The biaxial strain in the (100) plane that brings the density of CdSiAs2 (I-42d) to 5.026 g/cm³ ± 0.008 g/cm³ is sought, using HSE06 in the unnamed code. Permitted settings for the runs are -1, 0, +1 and +2 %. Intermediate values are not available.

Starting at +2 % gives 4.925 g/cm³.

The current value is too low, and stretching a crystal usually lowers its density. The search therefore moves to 0 %. The result there is 5.024 g/cm³.

With this result inside the tolerance, the search ends. It took two runs.